The aim is to find the strain along [010] under uniaxial stress at which CdHgPBr (Pmm2) has a volume per atom of 30.99 Å³, within 0.01 Å³. The volume per atom is calculated with MACE-MPA-0 in MACE 0.3.16. For this search, runs are limited to 0, +0.5, +1 and +1.5 %.

A first calculation at +1 % gives 31.09 Å³.

So far the result is too high. It is known that stretching a crystal usually gives it more volume. The next setting is therefore 0 %, and it yields 30.99 Å³.

The value is within the tolerance. The search ends.